# Selecting one of the crystals of four elements by its maximum zone-centre phonon frequency without LO shift

Which of 8 crystals of four elements has a maximum zone-centre phonon frequency without LO shift of 166 cm⁻¹, within 20 cm⁻¹? The maximum zone-centre phonon frequency without LO shift is calculated one candidate at a time with PET-OMat-S in UPET 0.3.1. For each candidate, the bulk modulus from earlier calculations is shown in the table.

| candidate | structure | bulk modulus (GPa) |
|---|---|---|
| Zr4HfC2N3 | R-3m | 230.34 |
| Na3CaYS4 | P-43m | 38.28 |
| Rb2CuPbBr6 | Fm-3m | 24.68 |
| Al4In4P3N5 | Pm | 105.06 |
| YCoAgB2 | I-4m2 | 150.90 |
| Na2CdSnSe4 | C2/m | 34.95 |
| Mg2Zn2HgTe5 | R3m | 36.27 |
| Mg2Co3Ni3C2 | Pmmm | 185.16 |

For crystals of four elements, a higher bulk modulus mostly goes with a higher maximum zone-centre phonon frequency without LO shift. The choice of candidate follows this.

A first calculation on YCoAgB2 gives 644 cm⁻¹. To bring the value down, a crystal with a lower bulk modulus is chosen. This is Rb2CuPbBr6 (24.68 GPa), which gives 160 cm⁻¹. That is within the tolerance, so this crystal is the one sought. The search took two runs.